The task is to find the biaxial strain in the (001) plane at which GaInN2 (P-4m2) has a maximum zone-centre phonon frequency without LO shift of 619 cm⁻¹, within 1 cm⁻¹. Calculations with PBEsol, run in the unnamed code, provide the answer. The available runs cover -0.5, 0, +0.5 and +1 % and nothing in between.

A first run at 0 % returns 612 cm⁻¹. To see which way the value moves after a first result that is too low, we add a run at −0.5 % and obtain 618 cm⁻¹. This result falls inside the tolerance, and the search stops here.